This section determines the biaxial strain in the (001) plane that brings the volume per atom of Cs2GaFeS4 (C2) to 25.99 Å³, to within 0.10 Å³, using LDA as implemented in VASP. Calculations are available only at the settings -3, -1.5, 0, +1.5 and +3 %.

A first calculation at 0 % gives a value of 27.35 Å³. The value so far is too high. Since stretching a crystal usually gives it more volume, the next run used -1.5 %, which gave 26.70 Å³. A straight line through the last two runs reaches the target at about -3.1 %. The nearest available setting is -3 %, which gives 26.06 Å³. This meets the target of 25.99 Å³ within the tolerance, and the search concludes after three runs.